Finding the pressure that gives MoS2 (P6_3/mmc) a chosen band gap

We vary the pressure for MoS2 (P6_3/mmc). The goal is a band gap of 1.23 eV, within 0.02 eV. The calculations use HSE06 in VASP. The structures used here come from an earlier relaxation with rev-vdW-DF2. The calculations can be done only at 0, 1.5, 3 and 4.5 GPa.

We begin with 0 GPa. This gives 1.47 eV. The first run was made at an extreme setting. Its result was too high. That leaves only the settings on one side. The next choice is 1.5 GPa, which gives 1.33 eV.

Draw a straight line through the last two results. It meets the target near 2.6 GPa. The closest setting we can use is 3 GPa, which gives 1.23 eV. The tolerance is met. The search took three runs in total.